Search among crystals of four elements for a target longitudinal speed of sound

Among 12 crystals of four elements, a crystal is sought whose longitudinal speed of sound is 4.1 km/s, within 0.1 km/s. Each candidate is calculated in turn with MACE-MPA-0, using MACE 0.3.16.

Earlier calculations give the mean nearest-neighbour distance of each candidate, listed below.

| candidate | structure | mean nearest-neighbour distance (Å) |
|---|---|---|
| Ba3HfPb2O9 | P4/mmm | 2.31 |
| Y3Sc2AlN6 | Cm | 2.22 |
| Dy2TaNbO8 | P2 | 1.99 |
| BaSi3GeO9 | P-6c2 | 1.73 |
| Zr2HfNbO8 | R-3m | 2.19 |
| Ti2Mo2CN | I-4m2 | 2.05 |
| Cu2HgSiSe4 | I-42m | 2.41 |
| Y2C2N4O | C2/c | 1.61 |
| Li2TaNbO6 | P4/m | 2.07 |
| GaIn5Sb2As4 | Pm | 2.65 |
| CoPt3Si3Ge | Pm | 2.40 |
| Mn2AlGaSn2 | P4mm | 2.64 |

Previous calculations on crystals of four elements show a tendency for the longitudinal speed of sound to be lower when the mean nearest-neighbour distance is larger, and this informs the selection.

For the first candidate, Ba3HfPb2O9, the longitudinal speed of sound is found to be 5.1 km/s. Since the result is too high, GaIn5Sb2As4 is chosen next for its larger mean nearest-neighbour distance of 2.65 Å. The result is 3.7 km/s. The last two results, joined by a straight line, point to a mean nearest-neighbour distance near 2.55 Å. The closest remaining candidate, Mn2AlGaSn2 (2.64 Å), gives 4.1 km/s. This crystal fulfils the requirement. No further candidates are examined.